## Finding the biaxial strain in the (100) plane that sets the volume per atom of ZrTiSi2 (P2_1/m)

This search finds the biaxial strain in the (100) plane for which the volume per atom of ZrTiSi2 (P2_1/m) equals 15.752 Å³ within 0.050 Å³. Calculations: PET-OMat-S, UPET 0.3.1. We can only run the calculations at -4.5, -3, -1.5 and 0 %.

A first calculation at 0 % returns 16.432 Å³.
Because stretching a crystal usually gives it more volume, a result that is too high calls for a move toward -1.5 %. That run gives 16.071 Å³.
From the last two runs, a straight line hits the target at roughly -2.8 %. At -3 %, the closest setting, the result is 15.725 Å³.
The value is close enough. The search ends after three runs.